For SiGeO4 (C2) I look for the strain along [100] under uniaxial stress that brings the volume per atom to 15.44 Å³, give or take 0.01 Å³, using PET-MAD-S 1.6 in UPET 0.3.1. I can only run the calculations at -1.5, -0.75, 0, +0.75 and +1.5 %.

Run 1, at 0 %, gives 15.38 Å³.

The value so far is too low. Since stretching a crystal usually gives it more volume, I moved to +1.5 %, which gives 15.49 Å³.

Drawing a straight line through the last two results, I expect the target near +0.82 %. I run the closest setting, +0.75 %, and get 15.44 Å³.

The result matches the target of 15.44 Å³ closely enough, so I end the search.